**Searching films with (010) faces for a target ionisation energy**

Here we go through 9 films with (010) faces, calculating the ionisation energy of one at a time with PBE in GPAW 26.7.0, until one reaches 5.20 eV within 0.04 eV. Before these calculations, all structures had been relaxed with PBEsol.

The table below lists the band gap of each candidate, taken from earlier calculations.

| candidate | crystal structure | film | band gap (eV) |
|---|---|---|---|
| Mg2Zn2Te3S(010) | Cm | 6.4 Å | 2.03 |
| ZrSi3O8(010) | Cmmm | 9.5 Å | 2.06 |
| Na2Zn2S3(010) | P2_1/c | 7.1 Å | 2.44 |
| GaInAsP(010) | Cm | 4.1 Å | 1.73 |
| GaCuSeS(010) | Cc | 7.7 Å | 1.32 |
| Al6Sb3AsP2(010) | Cm | 18.6 Å | 0.41 |
| AlGa3Sb4(010) | Cm | 10.8 Å | 0.51 |
| Al2GaN3(010) | – | 14 Å, Al at the surface | 2.34 |
| InAlN2(010) | – | 12 Å, In at the surface | 1.02 |

Earlier work on films with (010) faces shows that their ionisation energies mostly grow with their band gaps, so the band gap of a candidate is a fair guide to its ionisation energy.

1. Our first choice is InAlN2(010), with a result of 5.14 eV.
2. Since the value is too low, we move to GaCuSeS(010), which has a larger band gap (1.32 eV). The result is 5.23 eV.

GaCuSeS(010) gives 5.23 eV, which meets the target. We needed two runs.